**Worked exercise: screening crystals that contain chlorine for a given mean nearest-neighbour distance**

Out of 17 crystals that contain chlorine, the aim was to find one with a mean nearest-neighbour distance of 3.09 Å, allowing 0.08 Å. Candidates were calculated one after another with rSCAN in GPAW. The known mean atomic mass of each candidate is given below.

| candidate | mean atomic mass (u) |
|---|---|
| TiSnCl6 (Fm-3m) | 47 |
| CoH4Cl2O2 (C2/m) | 18 |
| TlCl (rock salt) | 120 |
| Na4Br3Cl (Pm-3m) | 46 |
| Na2BrCl (P4/mmm) | 40 |
| CsLaCl4 (R-3m) | 69 |
| RbCl (CsCl type) | 60 |
| CsCl (rock salt) | 84 |
| LiCl (rock salt) | 21 |
| NaAgBrCl (R3m) | 62 |
| NaCl (rock salt) | 29 |
| LiCl (wurtzite) | 21 |
| BaCl2 (fluorite) | 69 |
| CuH4Cl2O2 (C2/m) | 19 |
| AgCl (zinc blende) | 72 |
| MgH4Cl2O2 (C2/m) | 15 |
| Cs2ClF (P4/mbm) | 80 |

Earlier data on crystals that contain chlorine showed a higher mean atomic mass mostly paired with a larger mean nearest-neighbour distance. The next candidate was chosen with this in mind.

Starting with TiSnCl6, we found a mean nearest-neighbour distance of 2.40 Å. The value lay below the target, so the search moved to a higher mean atomic mass. For Cs2ClF, with 80 u, the calculation gave 3.05 Å. At 3.05 Å, the result for Cs2ClF met the target, and two runs had been needed in all.